This section locates the biaxial strain in the (010) plane at which the calculated band gap of CaCl2 (Pnnm) equals 5.402 eV, within 0.007 eV. All runs use PBE in CP2K 2026.2. The accessible settings are restricted to -2.4, -1.2, 0, +1.2 and +2.4 %.

The search begins at 0 %, with a result of 5.322 eV. This is too low, and one run does not show which direction raises it. A second run at -2.4 % gives 5.421 eV. The runs at -2.4 % and 0 % enclose the target. An intermediate run at -1.2 % returns 5.402 eV. The result is close enough to the target of 5.402 eV, so no further runs are needed.

For reference, each run is listed below in order of execution.

| strain (%) | band gap (eV) |
|---|---|
| 0 | 5.322 |
| -2.4 | 5.421 |
| -1.2 | 5.402 |